We want to find the share of Ti replaced by Zr at which HfTi3O8 (C2/m) has a band gap of 3.65 eV, allowing 0.08 eV either way. Each run is a calculation with PBEsol in Quantum ESPRESSO. Runs are available at 0, 33.3, 66.7 and 100 % and at no other settings.

We start at 0 % and get 1.97 eV. The value from the first run, made at the end of the range, is too low. The remaining settings all lie on one side, so 33.3 % comes next. It yields 2.18 eV. We moved in the right direction, just not far enough. At 66.7 % we get 2.52 eV. That was a step the right way but too small. Going on to 100 % gives 3.65 eV. This result is close enough to the target, so the search stops after four runs.